### Finding the pressure that sets the density of RuO4 (C2/c)

Here the pressure is varied until the density of RuO4 (C2/c) lies within 0.1 g/cm³ of 4.2 g/cm³. Every run uses r2SCAN+D3(BJ) and the program VASP. It should be borne in mind that the computations are limited to 0, 1.5, 3 and 6 GPa.

The first run, at 0 GPa, gives 3.8 g/cm³.
It is known that pressure raises the density. With the present result too low, that points us towards 3 GPa, and the calculation there gives 4.2 g/cm³.
The value is now close enough to 4.2 g/cm³, and no further runs are needed.